# Setting the uniaxial stress of WMoTe4 (Pmma) by adjusting the strain along [001] under uniaxial stress

At which strain along [001] under uniaxial stress does the uniaxial stress of WMoTe4 (Pmma) reach -1.09 GPa, within 0.10 GPa? Calculations with rVV10 in the unnamed plane-wave code answer this. Calculations can only be carried out at the following settings: -1, -0.5, +0.5 and +1 %.

The first run, at -0.5 %, gives -0.55 GPa. It is known that more stretching needs more tensile stress. Since the value so far is too high, this points the search toward -1 %, and that setting gives -1.11 GPa. That result is close enough to -1.09 GPa, and the search stops after two runs.